**AlGa3Sb4 (Cm): setting estimated Vickers hardness by share of Ga replaced by In**

This search looks for the share of Ga replaced by In at which the estimated Vickers hardness of AlGa3Sb4 (Cm) comes to 3.66 GPa, to within 0.07 GPa. PBE calculations, run in the unnamed code. The grid of settings is fixed at 0, 33.3, 66.7 and 100 %, so every run has to use one of these.

Run 1: 100 %, result 3.17 GPa. Too low on the first run, which already used an extreme setting. The search can only continue on the opposite side. 66.7 % gives 3.48 GPa. Drawing a line through the last two results gives about 47 %. At 33.3 % the result is 3.83 GPa. The target of 3.66 GPa is bracketed by the neighbouring settings 33.3 % and 66.7 %, yet both results miss the tolerance. The nearer one is 33.3 %, giving 3.83 GPa. A straight line between them reaches 3.66 GPa at about 50 %. No available setting meets the target.

The table below lists every run from this entry in order of execution.

| share replaced (%) | estimated Vickers hardness (GPa) |
|---|---|
| 100 | 3.17 |
| 66.7 | 3.48 |
| 33.3 | 3.83 |